**Search over biaxial strain in the (001) plane for a chosen volume per atom of Fe2CoNi (P4/mmm)**

The volume per atom of Fe2CoNi (P4/mmm) was to be brought to 9.984 Å³, within 0.007 Å³, by choosing the biaxial strain in the (001) plane. Each run used LDA in VASP. Runs were possible only at -0.5, 0, +0.5 and +1 %.

The search started at 0 %, which gave 10.032 Å³. It is known that stretching a crystal usually gives it more volume. Because the current value was too high, -0.5 % was chosen next. It gave 9.984 Å³. This was close enough to 9.984 Å³ to end the search. In total it took two runs.